Finding the biaxial strain in the (0001) plane that gives Na2Be3S4 (P-6m2) a chosen volume per atom

Problem: find the biaxial strain in the (0001) plane for which the calculated volume per atom of Na2Be3S4 (P-6m2) lies within 0.06 Å³ of 19.88 Å³. Method: PBE, in SIESTA. Only the following settings are available for runs: -1.2, 0, +1.2 and +2.4 %.

Starting at +1.2 %, we find 20.60 Å³. The value so far is too high. Since stretching a crystal usually gives it more volume, the next setting should be 0 %. The run at 0 % gives 20.22 Å³. The linear estimate from the last two runs is about -1.1 %. The nearest setting we can use is -1.2 %, and it yields 19.90 Å³. The value falls within the tolerance, so no further runs are needed. In all, the search took three runs.